Searching crystals that contain nitrogen for a given minimum direct gap

We seek, among 10 crystals that contain nitrogen, a crystal whose minimum direct gap is 3.02 eV, to within 0.10 eV. Candidates are calculated one after another with HSE06 in VASP. The structures used here come from an earlier relaxation with r2SCAN.

The table below lists the mean atomic masses of the candidates, which are already known.

| candidate | mean atomic mass (u) |
|---|---|
| YScInN3 (C2/m) | 48.45 |
| Sc2AlIn2N5 (R-3m) | 41.66 |
| CuSi2N3 (Cmc2_1) | 26.96 |
| Ba2AuN (R3m) | 121.41 |
| B7P2N5 (I-4m2) | 14.83 |
| Si3N4 (P6_3/m) | 20.04 |
| Ga2InN3 (Imm2) | 49.38 |
| ScIn2N3 (Immm) | 52.77 |
| LaSc3N4 (P-43m) | 41.23 |
| Sc5AlN6 (R32) | 27.98 |

Among crystals that contain nitrogen, a higher mean atomic mass has in earlier results mostly gone together with a smaller minimum direct gap. The search draws on this tendency.

For Ba2AuN, the first candidate, the calculation yields 1.42 eV. The result falls short of the target. We therefore turn to ScIn2N3, whose mean atomic mass of 52.77 u is lower. Its value is 2.38 eV. Since the value is too low, the next candidate should have a lower mean atomic mass. For Sc2AlIn2N5 (41.66 u), the result is 3.02 eV. With this result the target is met within the tolerance. This crystal is the answer, and the search took three runs.